Which biaxial strain in the (100) plane brings the density of In2AsP (P-4m2) to 5.286 g/cm³, within 0.010 g/cm³? The answer is sought with LDA in GPAW 26.7.0. Calculations are available only at the following settings: -2, -1, 0, +1 and +2 %.

The search begins at 0 %, with a result of 5.389 g/cm³. So far the result is too high. It is known that stretching a crystal usually lowers its density. The search therefore continues with +2 % and obtains 5.250 g/cm³. With the target between the values at 0 % and +2 %, the setting +1 % is tried. It yields 5.320 g/cm³. Between the neighbouring settings +1 % and +2 % the result passes the target value of 5.286 g/cm³, but neither lies within the tolerance. The best available setting is +1 %, which gives 5.320 g/cm³. Interpolating linearly puts the target at about +1.5 %.